In this example, runs with CHGNet 0.3.0 in the chgnet package are made at different settings of biaxial strain in the (0001) plane until the density of Pb6SeS5 (P-3m1) lies within 0.006 g/cm³ of 7.294 g/cm³. Runs can be carried out at 0, +1.5, +3 and +4.5 %, and at no other setting.

We begin at +1.5 %, which yields 7.380 g/cm³.

Result so far: too high. Physical basis for the next step: stretching a crystal usually lowers its density. Next setting: +4.5 %, giving 7.295 g/cm³.

This meets the target of 7.294 g/cm³ within the tolerance. The search is complete.